Using UPET with PET-OMAD-S, we search for the pressure at which the density of Zr2TiPb3O9 (Cmmm) equals 8.424 g/cm³ to within 0.030 g/cm³. The settings open to us are limited to 0, 3, 6 and 12 GPa, so only these can be considered.

We begin at 0 GPa, which gives 8.134 g/cm³. The result is too low. Physics helps with the next choice here: pressure raises the density. Following this, we move to 3 GPa, which gives 8.290 g/cm³. If we draw a straight line through the last two results, it meets the target near 5.6 GPa. We therefore run at 6 GPa, the closest available setting, and obtain 8.435 g/cm³. This value is close enough to the target, so the search is finished.